To establish the biaxial strain in the (001) plane that gives TiO2 (C2/m) a strain normal to the plane of 3.34 %, within 0.30 %, a series of SevenNet-l3i5 calculations is run in SevenNet. Calculations are available only at -3, -1.5, +1.5 and +3 %.

Starting at -1.5 %, the calculation gives 1.43 %. Because a crystal that is stretched in a plane usually gets thinner across it, a value that is too low points to -3 % as the next setting. This run gives 3.23 %. The value is thus close enough to the target of 3.34 %, and the search concludes.